For Cd6SeS5 (Cm), the share of S replaced by Te is sought at which the density equals 5.71 g/cm³ to within 0.04 g/cm³. The runs were made in VASP 6.6.1 with PBEsol. For this question, results can be obtained at 0, 20, 60, 80 and 100 % only.

A first run was made at 100 %, giving 5.80 g/cm³. As the value from the first run, made at the edge of the available settings, was too high, only settings on one side are left to be considered. The run with 80 % gives 5.70 g/cm³. The search was completed after two runs: 80 % gives 5.70 g/cm³, which meets the target. From interpolation between the runs, exactly 5.71 g/cm³ is estimated to occur at about 82.0 %.